The biaxial strain in the (0001) plane at which HfSiC2 (R3m) reaches a given volume per atom

We seek the biaxial strain in the (0001) plane at which HfSiC2 (R3m) has a volume per atom of 13.27 Å³, to within 0.04 Å³, and determine it with MACE-MPA-0 calculations in MACE 0.3.16. Calculations are available only at the following settings: -2.4, -1.2, 0, +1.2 and +2.4 %.

At 0 %, the starting point, the result is 13.45 Å³.
It helps here to recall that stretching a crystal usually gives it more volume. The value obtained so far is too high, so the next run uses -1.2 %, on the side this indicates, and yields 13.25 Å³.
That is within the tolerance, and the search stops here.
Exactly 13.27 Å³ would lie, by interpolation between the runs, at about -1.08 %.